The goal is the shear strain between [1-100] and [0001] that brings the mean nearest-neighbour distance of TaNbCN (R3m) to 2.186 Å, within 0.002 Å. We calculate with r2SCAN in the unnamed plane-wave code. A run is possible at 0, +2.25, +4.5 and +6.75 %, and at no setting in between or beyond.

Starting at +6.75 %, the calculation gives 2.150 Å. The search opens at the extreme setting, and the result falls short of the target. Settings on one side are all that is left, and the next run, at +4.5 %, yields 2.162 Å.

A linear estimate from the last two runs puts the target near 0.0 %. We run at 0 %, the closest setting available, and obtain 2.187 Å. This value falls within the tolerance of the target, so the search ends here after three runs.